## Screening crystals that contain bismuth for a chosen value of formation energy

Among 12 crystals that contain bismuth, I searched for one with a formation energy of -3.013 eV/atom, to within 0.100 eV/atom, calculating candidates one by one with MACE-MPA-0 in MACE.

For reference, here is the mean nearest-neighbour distance of every candidate from earlier calculations.

```
candidate          mean nearest-neighbour distance (Å)
Cd2Bi2S4IBr (Cm)                                2.6693
YSc2BiO6 (P-6m2)                                2.1313
PdPt3Bi8 (R-3)                                  2.8195
Al2AuBi2 (C2/c)                                 2.7375
Na2Bi2SeS3 (Imm2)                               2.8411
LaYScBiO6 (Pm)                                  2.1645
CoAg2Bi (Heusler)                               2.9364
AlInBiAs (P3m1)                                 2.6694
Ca2NbBiO6 (I4/m)                                2.1410
NaBiO2 (C2/m)                                   2.1984
KZr2BiO6 (P4/mmm)                               2.2486
Cs4VBiCl12 (R-3m)                               2.7572
```

For crystals that contain bismuth, earlier results suggest that the formation energy is mostly higher when the mean nearest-neighbour distance is larger. I pick the next candidate with this in mind.

My first calculation is for KZr2BiO6. The result is -2.618 eV/atom. To bring the value down I go to a smaller mean nearest-neighbour distance: Ca2NbBiO6 at 2.1410 Å gives -2.484 eV/atom. The result for Ca2NbBiO6 moved away from the target, against the rule of thumb, so the mean nearest-neighbour distance is not all that counts. I continue the search. To bring the value down I go to a smaller mean nearest-neighbour distance: YSc2BiO6 at 2.1313 Å gives -3.074 eV/atom. That matches the target of -3.013 eV/atom, so the search ends here after three runs.